The question is which of 11 point defects in crystals that contain zinc has a change in volume per atom of 0.8 %, within 0.1 %. The change in volume per atom is calculated for one candidate at a time with r2SCAN+D4 in the unnamed plane-wave code.

Earlier calculations provide the distance to the site's neighbours for all candidates. The table gives them.

| candidate | crystal structure | defect | mean distance to neighbours (Å) |
|---|---|---|---|
| MgZnCd2S4 | Pm | 12.5% Cl | 2.63 |
| ZnSiN2 | Pna2_1 | Cu-doped, cell of 32 atoms | 2.04 |
| MgZn3O4 | P3m1 | N-doped, cell of 32 atoms | 1.97 |
| ZnTe | zinc blende | 12.5% Ga | 2.74 |
| ZnAg2SiTe4 | I-4 | Ga-doped, cell of 40 atoms | 2.62 |
| ZnInAsSe | R3m | Ga-doped, cell of 28 atoms | 2.61 |
| ZnBeTe2 | I-42d | Ga-doped, cell of 32 atoms | 2.75 |
| Zn5CdTe3Se3 | P3m1 | Cl-doped, cell of 36 atoms | 2.66 |
| ZnCu2SiSe4 | Pmn2_1 | 12.5% Cd | 2.63 |
| Zn2In2S5 | R3m | P-doped, cell of 36 atoms | 2.25 |
| InGaZnO4 | R3m | As-doped, cell of 28 atoms | 2.24 |

The choice of candidate follows a rule for point defects in crystals that contain zinc. In earlier results, a larger distance to the site's neighbours mostly came with a larger change in volume per atom.

1. Candidate one is Cu-doped ZnSiN2. The calculated value is -0.1 %.
2. The result falls short. Next comes As-doped InGaZnO4, with a larger distance to the site's neighbours of 2.24 Å. The calculation gives 0.8 %.

This is the crystal sought. The search stops after two runs.